At which biaxial strain in the (001) plane does the volume per atom of SrRuO3 (Imma) come to 12.32 Å³, within 0.02 Å³? This was determined from PET-OMat-S calculations performed in UPET. Runs are available at -0.75, 0, +0.75 and +1.5 % and at no other settings.

At 0 %, the initial run gave a value of 12.43 Å³.

It is known that stretching a crystal usually gives it more volume. With the current value too high, the search moved to −0.75 %, where the result was 12.32 Å³.

With this value inside the tolerance, the search was concluded.